For Si3GeO8 (C2), the aim was to find the biaxial strain in the (001) plane at which the effective electron mass reaches 0.90 mₑ, to within 0.01 mₑ. The calculations were made with RPBE in SIESTA. The crystal structures had been relaxed beforehand with PBEsol. Please keep in mind that the runs are restricted to -2, -1, 0, +1 and +2 %.

At −2 %, the first calculation gave 0.78 mₑ.

−1 % was tried next, because the first run, made at the end of the range of settings, gave a value that was too low and left candidates on one side only. It gave 0.81 mₑ.

The last two runs, joined by a straight line, suggest about +2.0 %. At +2 %, the nearest setting available, the result was 1.01 mₑ.

A linear estimate based on the last two runs gives about +0.3 %, so I took the nearest available setting, 0 %. It gave 0.86 mₑ.

On a straight line through the two latest runs, the target falls at about +0.5 %. The run at +1 %, the closest available, gave 0.92 mₑ.

The search ends without a suitable setting. Between the neighbouring settings 0 % and +1 %, the results enclose 0.90 mₑ, yet both fall outside the tolerance. The nearest is +1 %, at 0.92 mₑ, and linear interpolation places the target at roughly +0.7 %.